**Screening crystals that contain zirconium by their volume per atom**

We wish to identify which of 10 crystals that contain zirconium comes within 0.50 Å³ of a volume per atom of 18.00 Å³. Each candidate is calculated separately in GPAW 26.7.0 with PBEsol.

To guide the search we use the mean atomic mass, which is known for each candidate and shown in the following table.

\begin{tabular}{lrr}
\hline
candidate & structure & mean atomic mass (u) \\
\hline
ZrHfCo4Si3Ge & Amm2 & 66.23 \\
ZrTiNbN3 & I4mm & 45.67 \\
Zr2Hf2SeS7 & Cm & 70.23 \\
ZrP & P6\_3/mmc & 61.10 \\
Zr4Co7Ge6 & Im-3m & 71.37 \\
ZrTiCo2Si4 & Pm & 46.16 \\
ZrCrMo2 & P2/m & 83.78 \\
ZrSnSe2S2 & Cm & 72.00 \\
ZrSnPb2O6 & I4mm & 72.03 \\
ZrH2 & I4/mmm & 31.08 \\
\hline
\end{tabular}

It helps to know a trend seen in earlier results for crystals that contain zirconium: a higher mean atomic mass usually comes with a larger volume per atom. We rely on this trend when picking candidates. To begin with, we calculate ZrSnSe2S2 and find a volume per atom of 24.52 Å³. The result lies above the target. We therefore turn to ZrTiCo2Si4, which has a lower mean atomic mass of 46.16 u, and obtain 13.32 Å³. If we draw a straight line through the last two results, we expect the target near a mean atomic mass of 56.96 u. The closest remaining crystal is ZrP (61.10 u), which yields 18.09 Å³. With this result we have found the crystal we were looking for, and no further candidates need to be examined.